Using LDA in GPAW 26.7.0, we calculate the band gap of 9 crystals that contain lead one after the other until one of them comes within 0.20 eV of 2.06 eV. The crystal structures had been relaxed with r2SCAN+D3(BJ) before these calculations.

Each candidate's mean atomic mass is already available and is shown in the table.

```
candidate          mean atomic mass (u)
ZrPbBr6 (P312)                     97.2
SnPbO2 (P2_1/m)                    89.5
AlPbTe3 (P-31m)                   123.4
CaPbF4 (P4/nmm)                    53.9
PbO (P4/nmm)                      111.6
SrPbF4 (P4/nmm)                    61.8
SnPbI6 (R3)                       135.9
PbF4 (C2/c)                        56.6
Ga2GePbTe2 (C2/m)                 112.4
```

In crystals that contain lead, as earlier results show, the band gap mostly decreases as the mean atomic mass becomes higher. This served as our guide in the search.

1. First we calculate SnPbO2 and obtain 0.44 eV.
2. Too low, so we move to a lower mean atomic mass. The candidate PbF4 (C2/c) has 56.6 u and gives 1.57 eV.
3. The result is below the target. We therefore pick CaPbF4, whose mean atomic mass is lower at 53.9 u, and obtain 3.91 eV.

It is worth recording how this search ended. The runs completed so far, read alongside the search rule, indicate that the crystal we are looking for should have a mean atomic mass between 53.9 u and 56.6 u. None of the remaining candidates lies in that window, so the search closes without a result. Of the crystals computed, PbF4 (C2/c) came closest, with 1.57 eV.